At which biaxial strain in the (0001) plane does the density of ZrHfTiN3 (P3m1) come to 9.25 g/cm³, within 0.02 g/cm³? We answer this with LDA calculations in VASP. At present, runs can be done only at -1.6, -0.8, 0, +0.8 and +1.6 %.

At 0 %, the first run gives 9.34 g/cm³. It is known that stretching a crystal usually lowers its density. With the value too high, the next setting is +1.6 %, and it gives 9.17 g/cm³. A straight line through the last two results meets the target at about +0.85 %, so we run at the nearest available setting, +0.8 %, and get 9.25 g/cm³. This is close enough to the target, and the search ends after three runs.

The table lists every run above in the order it was made.

| strain (%) | density (g/cm³) |
|---|---|
| 0 | 9.34 |
| 1.6 | 9.17 |
| 0.8 | 9.25 |